Goal: one of 10 crystals that contain zirconium with a formation energy of -1.4663 eV/atom, within 0.1000 eV/atom. Candidates are calculated singly with PBEsol in CP2K 2026.2. For each candidate, the volume per atom from earlier calculations is:

```
candidate,structure,volume per atom (Å³)
ZrTa3Si2,Pmc2_1,16.6
BaZrS3,P6_3/mmc,24.9
ZrRu6Si6,P6/mmm,14.3
ZrHfPb2O6,I4mm,14.3
ZrSiGeSnO8,P1,20.1
ZrHf2SnO8,Pmm2,11.2
Ba2ZrTiSe6,Fm-3m,26.8
Sr2ZrTiO6,I4/m,12.9
BaSrZrTiO6,F-43m,13.4
ZrTiPb2O6,I4mm,13.5
```

Among crystals that contain zirconium, a larger volume per atom has mostly gone with a higher formation energy in earlier results, and this guides my choice.

First I calculate ZrSiGeSnO8 and get -2.1289 eV/atom.

The result is below the target. Next is BaZrS3, with a larger volume per atom of 24.9 Å³, which gives -1.8854 eV/atom.

Since this falls short, the next candidate should have a larger volume per atom. I choose Ba2ZrTiSe6, at 26.8 Å³, and get -1.4787 eV/atom.

This crystal meets the target, and I end the search.